Problem: from 15 crystals of two elements, find a crystal with a minimum direct gap of 10.01 eV (tolerance 0.30 eV). The minimum direct gap is computed with PBE0 in VASP 6.6.1 for one candidate at a time. All calculations used structures previously relaxed with PBE. For all candidates the mean atomic mass is known in advance:

\begin{tabular}{lrr}
\hline
candidate & structure & mean atomic mass (u) \\
\hline
Cs2O & R-3m & 93.9 \\
CO2 & P4\_32\_12 & 14.7 \\
BeO & rock salt & 12.5 \\
GaP & wurtzite & 50.3 \\
BaI2 & Pnma & 130.4 \\
GeTe & R3m & 100.1 \\
Sc2S3 & C2/m & 37.2 \\
Al4C3 & R-3m & 20.6 \\
K2O & antifluorite & 31.4 \\
SiC & wurtzite & 20.0 \\
ZnS & wurtzite & 48.7 \\
Si3Ge & Fmm2 & 39.2 \\
WO3 & P6/mmm & 58.0 \\
BeO & zinc blende & 12.5 \\
ZnTe & wurtzite & 96.5 \\
\hline
\end{tabular}

For crystals of two elements, earlier results suggest that a higher mean atomic mass usually comes with a smaller minimum direct gap, so the choice follows that trend. For GaP, chosen first, the result is 2.78 eV. Since the value falls short of the target, we turn to a crystal with a lower mean atomic mass, BeO (rock salt) (12.5 u). Its result is 11.08 eV. A linear estimate places the target near a mean atomic mass of 17.4 u. The next candidate is SiC (20.0 u), the closest of those remaining, with a result of 5.78 eV. Linear estimate from the last two results: the target should lie at a mean atomic mass near 14.0 u. The closest remaining candidate is CO2, with 14.7 u. Its result is 9.80 eV. With a result this close to 10.01 eV, this crystal is the one looked for, and the search is complete.